The goal is the biaxial strain in the (100) plane at which KLiSnN2 (P-4m2) has a minimum direct gap of 1.64 eV, to within 0.01 eV. Each run uses HSE06@PBE in GPAW 26.7.0. All crystal structures had been relaxed with PBEsol before these calculations. Only -1, -0.5, 0, +0.5 and +1 % are open to calculation.

The first run, at 0 %, gives 1.71 eV.

This is too high. With a single run the direction is unknown, so we test +0.5 % and get 1.67 eV.

A straight line through the last two runs reaches the target near +0.88 %. The nearest available setting is +1 %, which gives 1.62 eV.

The search ends without a match. The target, 1.64 eV, lies between the results for +0.5 % and +1 %, and both miss the tolerance. Closest: +1 %, giving 1.62 eV. Linear interpolation puts the target near +0.80 %.